Among 8 crystals of three elements, we are looking for a minimum direct gap of 7.627 eV, within 0.100 eV, calculating one candidate after another with PBEsol in VASP. The table below collects the formation energy of each candidate, taken from earlier calculations.

```
candidate          formation energy (eV/atom)
Zn3BeS4 (P3m1)                        -0.8467
VCu3S4 (P-43m)                        -0.6334
Al2InN3 (C2/m)                        -0.7007
BaSiF6 (R-3m)                         -3.5826
MgHgTe2 (P3m1)                        -0.4694
La2Si2O7 (P2_1/m)                     -3.3009
NbTlO4 (Cmmm)                         -1.8809
AlGa2P3 (C2)                          -0.4588
```

Earlier results for crystals of three elements show that those with a higher formation energy mostly have a smaller minimum direct gap. We use this to guide the choice.

1. Starting with La2Si2O7, we get a minimum direct gap of 4.932 eV.
2. The result is below the target, so the next pick has a lower formation energy. That is BaSiF6, with -3.5826 eV/atom, and it gives 7.640 eV.

That matches the target of 7.627 eV, so this crystal is our answer and the search is done.